Out of 11 crystals of space group P3m1, we look for one with a maximum zone-centre phonon frequency without LO shift of 473.7 cm⁻¹, within 20.0 cm⁻¹, and compute the maximum zone-centre phonon frequency without LO shift one candidate at a time with PET-OMAD-S in UPET.

Earlier calculations tell us the volume per atom of all the candidates. Let us write them down.

| candidate | volume per atom (Å³) |
|---|---|
| Cu2AgRu | 13.3 |
| Si3GeSn2 | 24.6 |
| In2PN | 20.2 |
| ScAl2GaN4 | 11.6 |
| ZrSi3Ge4 | 22.9 |
| AlGa2Sb2P | 25.8 |
| Si3GeC4 | 10.7 |
| Zn3CdTeS3 | 22.7 |
| Zn5CdTe3S3 | 24.3 |
| ScAl2N3 | 11.7 |
| ZrGeC2 | 14.1 |

Among crystals of space group P3m1, a larger volume per atom mostly goes with a lower maximum zone-centre phonon frequency without LO shift, judging by earlier results. That guides our choice here.

The first candidate is ZrGeC2, which gives 669.6 cm⁻¹.

The result is above the target, so we go for a larger volume per atom. With In2PN, at 20.2 Å³, we get 479.7 cm⁻¹.

That matches what we want, so this crystal is our answer.